Question: what pressure gives Rb2BrF (P4/mbm) a lattice parameter c of 3.6728 Å, within 0.0100 Å? Runs at several settings with PBE in the unnamed code answer it. The available settings are 0, 2, 4 and 8 GPa. Runs at other values are not possible.

Run 1 is at 0 GPa. It gives 3.9370 Å. The value so far is too high. Since pressure usually shortens the lattice parameters, the next setting should lie on the side that corrects this, so the next run uses 2 GPa. It gives 3.8315 Å. A linear estimate through the two latest runs points to about 5.0 GPa. Taking the nearest setting, 4 GPa, we obtain 3.7635 Å. Drawing a straight line through the last two points puts the target near 6.7 GPa. We run at 8 GPa, the closest setting, and get 3.6721 Å. This is within the tolerance, so the search stops here.